Which biaxial strain in its plane gives BN (single layer) a maximum zone-centre phonon frequency without LO shift of 1285 cm⁻¹? We accept results within 8 cm⁻¹. The calculations use VASP 6.6.1 with PBE. The available settings are 0, +1, +2 and +3 %. Runs at any other setting are not possible.

The first run, at 0 %, gives 1339 cm⁻¹. We started at an extreme setting. The value there is too high. This leaves settings on one side only. Next comes +2 %, with a result of 1232 cm⁻¹. By a straight line through the last two runs, the target lies near +1.0 %. The nearest setting is +1 %. It yields 1285 cm⁻¹. That is within the tolerance, so the search stops here.